At which strain along [001] under uniaxial stress does the volume per atom of Hg2Pt2O7 (Fd-3m) come to 11.85 Å³, within 0.01 Å³? I answered this with PET-OMAD-S calculations in UPET 0.3.1. The available settings are -1, 0, +1 and +2 %. No runs are possible between or beyond these values.

At 0 %, the first run gave 11.90 Å³.

The current value is too high. Stretching a crystal usually gives it more volume, so I chose -1 % as the next setting. It gave 11.86 Å³.

Since this lies within the tolerance, no further runs were needed. The search took two runs in total.